The question is at which strain along [100] under uniaxial stress the Fermi velocity of FeNi (P4/mmm) reaches 4.833 ×10⁵ m/s, within 0.004 ×10⁵ m/s. Calculations with PBE in PySCF 2.15.1 answer it. All structures were first relaxed with PBEsol and then used for these calculations. Calculations are available only at -0.75, 0, +0.75 and +1.5 %, so the answer must be chosen from these settings.

The first run, at 0 %, gives 4.816 ×10⁵ m/s. The value is too low so far, and the direction of change is not yet known, so +0.75 % is tried next. The result is 4.790 ×10⁵ m/s. A linear estimate places the target at about −0.49 %. At −0.75 %, the nearest available setting, the result is 4.833 ×10⁵ m/s. This meets the target of 4.833 ×10⁵ m/s within the tolerance, and no further runs are needed.